### Screening crystals that contain sulfur by minimum direct gap

Among 10 crystals that contain sulfur, which one has a minimum direct gap of 0.68 eV (within 0.09 eV)? We compute candidates singly with optB88-vdW in VASP 6.6.1. The table below lists the known mean atomic mass of each candidate.

```
candidate         mean atomic mass (u)
HfS2 (CdI2 type)                    81
SiS2 (Ibam)                         31
Pb2TeS (R-3m)                      144
AlSiS (R-3m)                        29
HfPbSO2 (P4/mmm)                    90
Pb2SeS (P4/mmm)                    131
Ag2S (Pn-3m)                        83
CaS (rock salt)                     36
BeAg2SnS4 (I-4)                     59
HfSeS (P3m1)                        97
```

To choose candidates, we use a trend from earlier results: among crystals that contain sulfur, a higher mean atomic mass mostly comes with a smaller minimum direct gap.

A first calculation for CaS yields 3.16 eV. The value lies above the target, so the next candidate has a higher mean atomic mass: Pb2TeS at 144 u, giving 0.68 eV. This meets the target 0.68 eV, so this crystal is the one we look for. The search ends after two runs.